Suppose we need the density of AlIn3P4 (Pmm2) to be 5.12 g/cm³, within 0.05 g/cm³. We find the share of P replaced by Sb that achieves this by calculating with PBE in VASP 6.6.1 at one setting after another. Only a fixed set of settings is available for the runs, namely 0, 25, 50, 75 and 100 %.

The first run, at 50 %, gives 4.76 g/cm³.

The value is too low so far. Since one result says nothing about the direction, we try a second setting, 75 %, and obtain 5.00 g/cm³.

We are closer but not there yet. Continuing in the same direction to 100 %, we find 5.12 g/cm³.

The value is within the tolerance, which completes the search after three runs.